# Worked example: tuning the mean nearest-neighbour distance of Nb2VRe (P2/m) through the strain along [010] under uniaxial stress

Using UPET and PET-OMat-S, we search for the strain along [010] under uniaxial stress at which Nb2VRe (P2/m) reaches a mean nearest-neighbour distance of 2.716 Å within 0.001 Å. Calculations are available only at the following settings: -1, 0, +1 and +2 %.

At 0 %, the first result is 2.725 Å. One run cannot show whether to increase or decrease the setting, and the value is too high. At +2 % we obtain 2.709 Å.

From a linear estimate based on the last two results, the target lies near +1.1 %. At +1 %, the closest setting, the result is 2.717 Å. That value lies close enough to the target of 2.716 Å, and the search stops after three runs.